For TaNbP2 (P-6m2), we look for the pressure that gives a lattice parameter a of 3.291 Å within 0.005 Å, using PBE+rVV10L calculations in VASP 6.6.1. We restrict the calculations to the settings 0, 4, 8 and 16 GPa, since the setup admits no others.

We begin with a run at 0 GPa. It gives 3.318 Å.
So far the value is too high. We know that pressure usually shortens the lattice parameters. The next run therefore uses 8 GPa and returns 3.264 Å.
A straight line through the last two runs reaches the target at about 4.0 GPa. The nearest available setting is 4 GPa, and it gives 3.290 Å.
With this result inside the tolerance around the target of 3.291 Å, the search concludes after three runs.